The task is to bring the mean nearest-neighbour distance of Al2SbP (R3m) to 2.4556 Å, within 0.0020 Å, by changing the biaxial strain in the (0001) plane. Each run is a PET-OMat-S calculation in UPET 0.3.1. We can only run the calculation at -2, -1, 0, +1 and +2 %. No other settings are available.

At 0 %, the first run gives 2.4670 Å.
From physics we know that stretching a crystal usually moves its atoms apart. The current value is too high, so we move to -1 %. The result is 2.4600 Å.
A linear estimate puts the target at about -1.6 %. We choose the nearest setting, -2 %. The run gives 2.4521 Å.
So none of the available settings works. The results for the neighbours -2 % and -1 % enclose 2.4556 Å, yet both lie outside the tolerance. The nearer one is -2 %, with 2.4521 Å. A straight line through both results reaches 2.4556 Å near -1.6 %.